**Finding the pressure that gives MnNiSb (half-Heusler) the wanted maximum atomic spin moment**

We seek the pressure at which MnNiSb (half-Heusler) attains a maximum atomic spin moment of 3.33 μB to within 0.01 μB, determining it through PBEsol calculations in Quantum ESPRESSO 7.5. Because runs can be performed only at 0, 5, 10, 15 and 20 GPa, the discussion that follows is confined to these settings.

The search begins at 0 GPa, where the result is 3.54 μB. A value that is too high at the very end of the range leaves only the settings on one side to be tried, and the search accordingly moved to 10 GPa, where the result was 3.43 μB. A straight line through the last two runs reaches the target at about 19.1 GPa, and the nearest available setting, 20 GPa, gives 3.33 μB. Since this meets the target of 3.33 μB within the tolerance, the search ended here, having required three runs in all.

The runs described above are collected in the following table in the order in which they were carried out.

| pressure (GPa) | max. spin moment of an atom (μB) |
|---|---|
| 0 | 3.54 |
| 10 | 3.43 |
| 20 | 3.33 |